For Li2O (antifluorite), we search for the biaxial strain in the (110) plane that gives a minimum direct gap of 5.34 eV, within 0.02 eV, using PBEsol as implemented in the unnamed code. We compute this quantity only at 0, +0.8, +1.6 and +2.4 %.

We start at +1.6 % and obtain 5.11 eV.

This lies below the target, and one point cannot show how the value changes, so a second run follows at +2.4 %. It gives 4.99 eV.

From a linear estimate, the target lies at about +0.07 %. The nearest setting we can use is 0 %, and it yields 5.34 eV.

The result meets the tolerance, and no further runs are needed.

For reference, the table below gives each run in chronological order.

```json
[
  {"strain (%)": 1.6, "minimum direct gap (eV)": 5.11},
  {"strain (%)": 2.4, "minimum direct gap (eV)": 4.99},
  {"strain (%)": 0, "minimum direct gap (eV)": 5.34}
]
```